We search 11 crystals of space group P3m1 for an elastic constant C13 of 29.45 GPa, within 3.00 GPa, running PET-OMat-S in UPET for one candidate at a time.

Earlier calculations give the following values of volume per atom for the candidates:

<table>
<tr><th>candidate</th><th>volume per atom (Å³)</th></tr>
<tr><td>ZrTaC</td><td>15.46</td></tr>
<tr><td>GaNiCu</td><td>12.65</td></tr>
<tr><td>GaAlP2</td><td>20.89</td></tr>
<tr><td>Al5InP6</td><td>21.73</td></tr>
<tr><td>NbSi2SnC2</td><td>15.14</td></tr>
<tr><td>MgCd7Se8</td><td>29.53</td></tr>
<tr><td>MnFePd9Pt</td><td>15.05</td></tr>
<tr><td>GaIn2BBi4</td><td>33.68</td></tr>
<tr><td>MgHg5Te3Se3</td><td>33.23</td></tr>
<tr><td>YInN2</td><td>17.17</td></tr>
<tr><td>Zn2TeSe</td><td>26.60</td></tr>
</table>

Among crystals of space group P3m1, a larger volume per atom has mostly gone with a lower elastic constant C13 in earlier results, and this guides which candidate we try.

Candidate one: MgHg5Te3Se3. Result: 23.77 GPa.

That's too low, so next is a crystal with a smaller volume per atom: MgCd7Se8, at 29.53 Å³. It gives 30.82 GPa.

This is the crystal we were looking for, so the search ends here.